Biaxial strain in the (0001) plane and the strain normal to the plane of AuPd (R-3m)

Using PBEsol in VASP 6.6.1, I searched for the biaxial strain in the (0001) plane at which AuPd (R-3m) has a strain normal to the plane of 0.51 %, within 0.10 %. The answer has to come from runs at -1, -0.5, +0.5 and +1 %, as I cannot run at any other setting.

I started at +0.5 %, which gives -0.52 %. So far the value is too low. Since a crystal that is stretched in a plane usually gets thinner across it, I moved to -0.5 %, which gives 0.53 %.

The result meets the target of 0.51 % within the tolerance, so the search ends after two runs. From an interpolation between the runs, I estimate that exactly 0.51 % is reached near -0.481 %.